Which of 16 crystals of space group P6/mmm that contain cobalt has a formation energy of -0.25 eV/atom, within 0.03 eV/atom? Calculations in VASP with PBEsol answer this, one candidate after another. We already have the volume per atom of each candidate from earlier calculations. The values are as follows.

```json
[
  {"candidate": "YCo3Ir2", "volume per atom (Å³)": 14.7},
  {"candidate": "CaZn9Co2", "volume per atom (Å³)": 14.6},
  {"candidate": "YCo3NiB", "volume per atom (Å³)": 11.7},
  {"candidate": "LuCo3Ag2", "volume per atom (Å³)": 15.2},
  {"candidate": "ScCo3B2", "volume per atom (Å³)": 9.9},
  {"candidate": "MgCo6Si6", "volume per atom (Å³)": 11.6},
  {"candidate": "ZrCo6Si6", "volume per atom (Å³)": 11.7},
  {"candidate": "MgCo6Sn6", "volume per atom (Å³)": 15.6},
  {"candidate": "LuYCo6B4", "volume per atom (Å³)": 10.4},
  {"candidate": "CoRuSn2", "volume per atom (Å³)": 18.0},
  {"candidate": "LuCo4B", "volume per atom (Å³)": 11.6},
  {"candidate": "CdCo6Ge6", "volume per atom (Å³)": 12.9},
  {"candidate": "SrLi9Co2", "volume per atom (Å³)": 18.1},
  {"candidate": "MgCo6Ge6", "volume per atom (Å³)": 12.7},
  {"candidate": "MgGa6Co6", "volume per atom (Å³)": 12.8},
  {"candidate": "CaMg9Co2", "volume per atom (Å³)": 22.0}
]
```

Within crystals of space group P6/mmm that contain cobalt, crystals with a larger volume per atom mostly show a higher formation energy. This comes from earlier results. It guides which candidate we try. First, YCo3NiB is calculated. Its formation energy is -0.36 eV/atom. The value lies below the target. So the next candidate should have a larger volume per atom. We take CdCo6Ge6, whose volume per atom is 12.9 Å³. The result is -0.20 eV/atom. A linear estimate suggests a volume per atom of about 12.5 Å³. No remaining candidate is closer to this than MgCo6Ge6, at 12.7 Å³. The calculation gives -0.32 eV/atom. The value is too low. We therefore choose a crystal with a larger volume per atom. That crystal is MgGa6Co6, with 12.8 Å³. It gives -0.24 eV/atom. MgGa6Co6 meets the target. Its value is -0.24 eV/atom.